I wanted to find, among 11 crystals that contain magnesium, one with a longitudinal speed of sound of 4.0 km/s give or take 0.1 km/s. Each candidate was calculated in turn with PBEsol in VASP 6.6.1.

The table below lists the mean nearest-neighbour distance of every candidate, as known from earlier calculations.

| candidate | mean nearest-neighbour distance (Å) |
|---|---|
| MgCd3Se2S2 (P3m1) | 2.535 |
| BaMg2SbAs (C2/m) | 2.874 |
| Mg2HgAs2 (P3m1) | 2.721 |
| BaMg2 (P6_3/mmc) | 3.376 |
| MgCd4Se5 (I-4m2) | 2.617 |
| MgZnCdO3 (P2_1/m) | 2.139 |
| Ba2Mg4SbAs3 (Cm) | 2.834 |
| MgZnAl4Te8 (F-43m) | 2.724 |
| MgVO3 (Cmcm) | 1.824 |
| MgZnFeH6 (F-43m) | 1.692 |
| MgSiAs2 (I-42d) | 2.425 |

Earlier results for crystals that contain magnesium suggest that the longitudinal speed of sound is mostly lower when the mean nearest-neighbour distance is larger. That guided my choice.

First I calculated MgCd4Se5 and got 3.7 km/s.

To bring the value up, MgCd3Se2S2 is chosen for its smaller mean nearest-neighbour distance (2.535 Å). Result: 4.0 km/s.

This crystal is the one I was searching for.